We want the share of In replaced by Ga at which In8SbAsP6 (Cm) has a lattice parameter a of 26.03 Å, to within 0.10 Å, and we find it with PBE calculations in VASP 6.6.1. Results can be obtained for 0, 25, 62.5, 75 and 100 % and nothing in between.

At 75 %, the first calculation comes out at 26.64 Å. It is too high so far, but one run alone cannot tell us which way to move. A second run at 100 % gives 26.06 Å. This meets the target of 26.03 Å within the tolerance, so no further runs are needed. In all, the search took two runs.